## Finding the share of Co replaced by Zn that gives YCo5 (P6/mmm) the wanted lattice parameter a

The goal is a lattice parameter a of 4.938 Å for YCo5 (P6/mmm), within 0.002 Å. We change the share of Co replaced by Zn and calculate the lattice parameter a with PET-OMat-S, using UPET. Pick the setting from this list: 0, 3.33, 6.67 and 10 %. Other values cannot be run.

The first run is at 3.33 %. It gives 4.916 Å. This falls short of the target. One point is not enough to choose a direction. At 6.67 % we get 4.926 Å. We draw a straight line through the last two results. It meets the target at about 10.7 %. We run at 10 %, the closest setting we have, and get 4.938 Å. This is within the tolerance, so the search ends.